### Tuning the biaxial strain in the (0001) plane to reach a chosen minimum direct gap for MgCdGeSnO6 (R3)

The exercise asked at which biaxial strain in the (0001) plane the minimum direct gap of MgCdGeSnO6 (R3) reached 3.31 eV, within 0.04 eV. Calculations with GLLB-SC in GPAW were used to answer it. The calculations started from structures that had been relaxed with r2SCAN. The available settings were -3, -1.5, 0, +1.5 and +3 %, and no calculations were made between or beyond them.

The first run, at 0 %, gave 3.59 eV. As the first value was too high and its trend unknown, a second run was made at +3 %, which gave 3.22 eV. Since the results at 0 % and +3 % bracketed the target, we tried +1.5 %, which lies between them, and obtained 3.43 eV. The search stopped at the neighbouring settings +1.5 % and +3 %. Their results enclosed the target of 3.31 eV, yet neither came within the tolerance. Of the two, +3 % came closer, giving 3.22 eV. Interpolating in a straight line gave an estimate of about +2.4 %.